The task is to find, among 16 crystals of three elements, a crystal whose elastic constant C12 is 74 GPa within 6 GPa. Each candidate is calculated in turn with PET-MAD-S 1.6, using UPET.

From earlier calculations, the candidates have the following volumes per atom:

```
candidate         volume per atom (Å³)
Ag4AsCl (R-3m)                   20.18
Ta2Nb3N5 (R-3m)                  10.77
Al2CS (R-3m)                     11.93
Sc4CN3 (Pm-3m)                   11.58
CsZnBi (P4/nmm)                  35.85
B5PN4 (R3m)                       6.85
Bi2SeO2 (I4/mmm)                 18.57
RbIBr2 (P4/mmm)                  57.13
V2GaC (R-3m)                     11.87
In2TeS2 (I4_1md)                 31.76
HfTiN2 (R3m)                     13.31
Al3InN4 (Pm-3m)                   9.51
Pb2SeS (R-3m)                    28.13
InPt6Sb (P4/mmm)                 16.43
SiSn2C5 (P3m1)                   12.25
Al4AsP3 (P-4m2)                  21.10
```

For crystals of three elements, earlier results link volume per atom and elastic constant C12: where the volume per atom is larger, the elastic constant C12 is mostly lower. This trend guides the choice.

For the first candidate, HfTiN2, the result is 145 GPa. The result is too high. With a larger volume per atom of 28.13 Å³, Pb2SeS is next and gives 30 GPa. A straight line through the last two points reaches the target at a volume per atom near 22.46 Å³. Closest among the rest is Al4AsP3, with 21.10 Å³, giving 27 GPa. Against the rule of thumb, Al4AsP3 moved the value away from the target. The volume per atom alone does not decide the outcome. Since the value falls short of the target, a crystal with a smaller volume per atom is chosen next. This is InPt6Sb, at 16.43 Å³, which gives 146 GPa. Linear estimate for the volume per atom: about 19.26 Å³. The nearest remaining candidate, Bi2SeO2 at 18.57 Å³, gives 71 GPa. This is the crystal sought. It was found after five runs.